# Density of ScAlIn4N6 (P3m1) versus pressure: search for a target value

Target: a density of 6.10 g/cm³ for ScAlIn4N6 (P3m1), within 0.04 g/cm³. The pressure is varied, and each run is calculated with PET-OMat-S in UPET 0.3.1. Results can be obtained for 0, 5, 10, 15 and 20 GPa, but not for intermediate or other settings.

A first run at 5 GPa gives 5.92 g/cm³.

The value so far is too low. Since pressure raises the density, the next setting is 10 GPa, which gives 6.10 g/cm³.

This satisfies the target within tolerance, and the search ends.